Using PET-OMat-S in UPET, I calculate the elastic constant C11 of 13 crystals of space group P6/mmm that contain iron one at a time until one gives 136.4 GPa within 6.0 GPa. The table gives the formation energy of each candidate, taken from earlier calculations.

| candidate | formation energy (eV/atom) |
|---|---|
| LaFe3Si2 | -0.4276 |
| TiFe6Si6 | -0.4633 |
| FeNiSn2 | -0.1181 |
| Fe3Ge2Pb | 0.0437 |
| HfFe6Si6 | -0.4800 |
| LaFe3Sn2 | -0.0371 |
| ZrFe6Si6 | -0.4993 |
| ScFe3B2 | -0.4260 |
| LaFe5 | 0.0587 |
| FeB2 | -0.0813 |
| FeNiGe2 | -0.1773 |
| TaFe6Si6 | -0.4069 |
| ThFe2H2 | -0.1349 |

For crystals of space group P6/mmm that contain iron, a higher formation energy has mostly gone with a lower elastic constant C11 in earlier results, and this guided my choice.

For LaFe3Sn2, the first candidate, I get 150.2 GPa.

Too high, so next comes Fe3Ge2Pb with a higher formation energy of 0.0437 eV/atom, giving 198.6 GPa.

Contrary to the rule of thumb, Fe3Ge2Pb took the value further from the target. The formation energy clearly does not decide everything, and I go on. Since the value is above the target, I choose LaFe5, whose formation energy is higher at 0.0587 eV/atom. Its result is 133.8 GPa.

This is the crystal I was looking for.